Search over biaxial strain in the (100) plane for a set volume per atom in TiTaO4 (Pmn2_1)

Question: which biaxial strain in the (100) plane brings the volume per atom of TiTaO4 (Pmn2_1) to 11.40 Å³, within 0.03 Å³? Method: PET-OMat-S in UPET. No setting other than -2, -1, 0, +1 and +2 % is open for a run.

The search starts at -2 %. The result there is 11.22 Å³. The last result was too low. The choice of the next setting follows from the fact that stretching a crystal usually gives it more volume. That setting is -1 %. It yields 11.35 Å³. Not far enough yet. The next setting is 0 %, further in the same direction. It gives 11.48 Å³. The search ends without a match. The target of 11.40 Å³ falls between the results for the neighbouring settings -1 % and 0 %. Neither result is within the tolerance. The best is -1 %, with 11.35 Å³. A straight line between them would reach the target at about -0.6 %.